### Which biaxial strain in the (001) plane gives PdH12C12N2Cl4 (P-1) the in-plane stress we want

Using rVV10 in the unnamed plane-wave code, we look for the biaxial strain in the (001) plane at which PdH12C12N2Cl4 (P-1) reaches an in-plane stress of -0.08 GPa, allowing 0.02 GPa either way. The available settings are -1, -0.5, +0.5 and +1 %, and no others can be run.

The first result, at -1 %, is -0.20 GPa. We know that more stretching needs more tensile stress. With the current value too low, that points toward -0.5 %, which comes out at -0.09 GPa. This falls inside the tolerance, so the search is finished.